## A crystal with the chosen effective hole mass among crystals that contain scandium

This entry searches 12 crystals that contain scandium for one with an effective hole mass of 1.1 mₑ, allowing 0.1 mₑ. I calculate candidates in turn with r2SCAN, using the unnamed code.

The following table shows the band gap of the candidates, as obtained in earlier calculations.

```
candidate      structure  band gap (eV)
ScAlO3              C2/c          4.523
YScCO             P6_3mc          1.609
KScHf2O6          P4/mmm          2.129
ScGaSi2O7             C2          4.877
Sc2O3             Pna2_1          4.742
ScAlSi2O7             C2          5.182
ScTaVAlO8            I-4          2.617
Sc4AlGaIn4N10         Pm          2.176
Sc2AlInO6          P-6m2          3.023
ScAuC             P6_3mc          0.481
Sc3Ga5N8            P3m1          2.482
ScGa2BN4            P3m1          2.485
```

Among crystals that contain scandium, the band gap and the effective hole mass have mostly risen together in earlier results: where the band gap is larger, the effective hole mass is usually larger. The search uses this as a guide. I start with ScTaVAlO8, which gives 1.5 mₑ. Above target. The next choice is YScCO, with a smaller band gap of 1.609 eV, giving 1.2 mₑ. So this is the crystal that fits the target of 1.1 mₑ. The search ends after two runs.